### Adjusting the strain along [100] under uniaxial stress to set the mean nearest-neighbour distance of MnFe5Ge2Sn2 (Cm)

The search concerned MnFe5Ge2Sn2 (Cm): at which strain along [100] under uniaxial stress would its mean nearest-neighbour distance be 2.5408 Å, within 0.0008 Å? It was carried out with MACE-MPA-0 in MACE. Calculations could be performed at 0, +1, +2 and +3 %, and at these settings alone.

The value obtained in the first run, at 0 %, was 2.5461 Å.

The first run used the extreme setting at one end of the available range, and its value was already too high. Only settings on one side of it could therefore bring the value down, and the next run used +2 %, which gave 2.5382 Å.

By a linear estimate through the last two points, the target lay at about +1.3 %. At +1 %, the nearest setting that could be used, the result was 2.5423 Å.

The results for +1 % and +2 %, two neighbouring settings, bracketed the target of 2.5408 Å without either lying within the tolerance, so no setting was found. The closest result, 2.5423 Å, came from +1 %. A linear estimate put the crossing at about +1.4 %.